## Setting the density of Cr6Cu2CN (Fm-3m) through the choice of biaxial strain in the (111) plane

For Cr6Cu2CN (Fm-3m), the biaxial strain in the (111) plane giving a density of 6.84 g/cm³ within 0.01 g/cm³ is located with CHGNet 0.3.0 calculations in the chgnet package. Runs exist for 0, +1.2, +2.4 and +3.6 % and for no other setting.

The first run, at 0 %, gives 7.03 g/cm³.
+2.4 % is chosen next because the value is too high and stretching a crystal usually lowers its density. It gives 6.91 g/cm³.
A straight line through the last two runs reaches the target at about +3.8 %. The nearest available setting, +3.6 %, gives 6.84 g/cm³.
The target of 6.84 g/cm³ is thus met within tolerance, after three runs.